At which biaxial strain in the (001) plane does Al3In2As5 (C2) have a band gap of 0.82 eV, to within 0.02 eV? We address this with PBE calculations in VASP 6.6.1. Calculations could be carried out at -2, -1, 0, +1 and +2 % and at no other settings.

The starting point is +1 %. It gives 0.69 eV. The target is higher than this. A second point at +2 % is taken to find the direction. It returns 0.55 eV. By a linear estimate, the target lies at roughly +0.1 %. The run is made at 0 %, the nearest available setting. It returns 0.81 eV. The result falls within the tolerance. In total, the search took three runs.